This entry tracks the search for the pressure that brings the mean nearest-neighbour distance of SiO2 (rutile) to 1.770 Å, within 0.001 Å, using PBE calculations in ABINIT 10.8.3. Runs exist for 0, 2.5, 5 and 7.5 GPa and for no other settings.

The first run, at 0 GPa, gives 1.773 Å.
So far the result is too high. We know that pressure usually brings the atoms closer together, so the search moves to 5 GPa. That run gives 1.767 Å.
The last two points, joined by a straight line, hit the target at about 2.5 GPa. At 2.5 GPa, the nearest setting on offer, the result is 1.770 Å.
That result is within the tolerance, which ends the search.